At which biaxial strain in the (111) plane would the mean nearest-neighbour distance of LuAu (CsCl type) come to 3.02 Å, within 0.01 Å? We answered this with PBE runs in SIESTA 5.4.2. The search was limited to the settings for which runs were possible, namely -3, -2, -1 and 0 %.

Starting at -3 %, we obtained 2.98 Å. -2 % came next and gave 3.00 Å. It was chosen because the value had been too low and stretching a crystal usually moves its atoms apart. From a straight line through the last two points, the target lay at about -1.0 %. The run at -1 %, the nearest setting, gave 3.02 Å. This was within the tolerance, and the search ended after three runs.

The runs described above are summarised below in chronological order.

```
strain (%)	mean nearest-neighbour distance (Å)
-3	2.98
-2	3.00
-1	3.02
```